### Finding the share of In replaced by Ga at which AlIn3O6 (R3) attains a chosen density

Using MACE-MPA-0 in MACE 0.3.16, I searched for the share of In replaced by Ga at which the calculated density of AlIn3O6 (R3) equals 5.7 g/cm³ to within 0.1 g/cm³. Calculations can be carried out only at the following settings: 0, 33.3, 66.7 and 100 %.

The initial calculation at 0 % resulted in 6.5 g/cm³. Starting from an extreme setting gave a value that was too high. With every remaining setting on one side, 33.3 % was tried next, and the result was 6.4 g/cm³. The last step moved in the right direction but not far enough, so I went on to 66.7 %, which gave 6.0 g/cm³. The last two runs, joined by a straight line, point to about 92 %. At 100 %, the closest available setting, I obtained 5.7 g/cm³. With this value inside the tolerance, I stopped the search after four runs in total.